A search through crystals of three elements for a wanted effective electron mass

In this section I try to find which of 10 crystals of three elements has an effective electron mass of 0.06 mₑ to within 0.01 mₑ, calculating the effective electron mass of one candidate after another with WC in Elk. All calculations were done on structures that had previously been relaxed with PBE.

From earlier calculations, the minimum direct gap is available for every candidate, as shown in the following table.

```
candidate         structure  minimum direct gap (eV)
YAlO3      cubic perovskite                      3.4
LiInTe2               P-4m2                      0.7
Al2CS                   R3m                      1.7
ScInN2                 R-3m                      2.3
K3SI                     R3                      1.8
Li3SI                    R3                      3.4
Sc2GaN3               P-3m1                      2.0
NaLiS          half-Heusler                      2.9
KZnF3      cubic perovskite                      5.0
Zn2TeSe                P3m1                      0.3
```

For crystals of three elements, earlier results indicate that a larger minimum direct gap usually goes together with a larger effective electron mass. This helped in deciding which candidate to try.

The first calculation was done for LiInTe2, and the result is 0.12 mₑ.

As this is too high, a crystal with a smaller minimum direct gap was needed, so Zn2TeSe (minimum direct gap of 0.3 eV) came next and gave 0.06 mₑ.

As this falls within the allowed deviation from 0.06 mₑ, this crystal is the one that was sought, and the search stopped here.